Using SIESTA with LDA, the workflow calculates the maximum zone-centre phonon frequency without LO shift of 12 crystals that contain arsenic one by one until it finds a value of 332.6 cm⁻¹, within 4.0 cm⁻¹.

The table below gives the mean atomic mass of each candidate, which is available before the search begins.

| candidate | structure | mean atomic mass (u) |
|---|---|---|
| GaAs | zinc blende | 72.32 |
| Mg2ZnAsP | P3m1 | 43.98 |
| PbAs2Te2S2 | R3m | 96.62 |
| Zn2AsI | R3m | 83.15 |
| CsZn4AsP2 | P4/mmm | 66.41 |
| AlInSbAs | Pmm2 | 84.62 |
| AlAs | wurtzite | 50.95 |
| Mg3As2 | Pn-3m | 44.55 |
| Ga3InAs4 | Amm2 | 77.96 |
| Al3AgAs2Se2 | P-4m2 | 62.08 |
| GaAlAs2 | R3m | 61.64 |
| SbAsP2 | P1 | 64.66 |

Earlier results for crystals that contain arsenic indicate that a higher mean atomic mass mostly goes with a lower maximum zone-centre phonon frequency without LO shift, and the workflow uses this to choose among the candidates.

For Al3AgAs2Se2, the first crystal calculated, the maximum zone-centre phonon frequency without LO shift is 403.2 cm⁻¹. With the last result too high, AlInSbAs is chosen next for its higher mean atomic mass of 84.62 u. Its calculation gives 332.6 cm⁻¹. With this value the crystal meets the requirement, and no further candidates need to be calculated.